## Screening crystals of space group F-43m by maximum zone-centre phonon frequency without LO shift

Target: a maximum zone-centre phonon frequency without LO shift of 772 cm⁻¹, tolerance 20 cm⁻¹, among 10 crystals of space group F-43m. The calculations use MACE-MPA-0 in MACE 0.3.16 and treat one candidate at a time. Earlier calculations supply the mean nearest-neighbour distances listed here for all candidates.

```
candidate   mean nearest-neighbour distance (Å)
BaCaNbFeO6                                 2.18
ZrNi4Cu                                    2.51
MnCoAuGe                                   2.67
CrCoCuPb                                   2.71
LiYCu4                                     2.67
Mn2CuPt                                    2.61
Hf5GeN8                                    2.05
HfNbSnPbO6                                 2.22
SiSnSe4                                    2.34
ZrSiO4                                     1.69
```

The choice follows a trend seen in earlier results for crystals of space group F-43m. Those with a larger mean nearest-neighbour distance mostly have a lower maximum zone-centre phonon frequency without LO shift. The first candidate is SiSnSe4, with a maximum zone-centre phonon frequency without LO shift of 310 cm⁻¹. The result falls short of the target. We move to a smaller mean nearest-neighbour distance and pick Hf5GeN8 (2.05 Å), which gives 780 cm⁻¹. This crystal meets the target of 772 cm⁻¹. The search ends after two runs.